For Na2CuCl3 (P-3m1), we search for the pressure that yields a density of 3.315 g/cm³ within 0.040 g/cm³, running WC calculations in SIESTA. Only the settings 0, 3, 6 and 12 GPa enter the calculations, so the answer must come from among them.

The search starts at 0 GPa, where the result is 3.017 g/cm³.

The value so far is too low. Since pressure raises the density, the search moves to 6 GPa, which gives 3.418 g/cm³.

The results at 0 GPa and 6 GPa fall on either side of the target. A run at 3 GPa, in between, gives 3.239 g/cm³.

Between the adjacent settings 3 GPa and 6 GPa, the result passes through 3.315 g/cm³, but neither setting comes within the tolerance. Of the two, 3 GPa lies closer, giving 3.239 g/cm³. Interpolating linearly, the target corresponds to roughly 4.3 GPa.

The following table collects each run in turn, from first to last.

| pressure (GPa) | density (g/cm³) |
|---|---|
| 0 | 3.017 |
| 6 | 3.418 |
| 3 | 3.239 |